The question is at which biaxial strain in the (010) plane the volume per atom of ZrTiN2 (Cmmm) reaches 10.827 Å³, within 0.010 Å³. This can be answered with calculations using PET-MAD-S 1.6 in UPET. Of all the settings one might want, only -1, -0.5, 0, +0.5 and +1 % can actually be computed.

Starting at 0 %, the calculation gives 10.893 Å³. The value so far is too high. Since stretching a crystal usually gives it more volume, the next setting to try is -0.5 %, which gives 10.825 Å³. That falls within the tolerance around the target, which ends the search.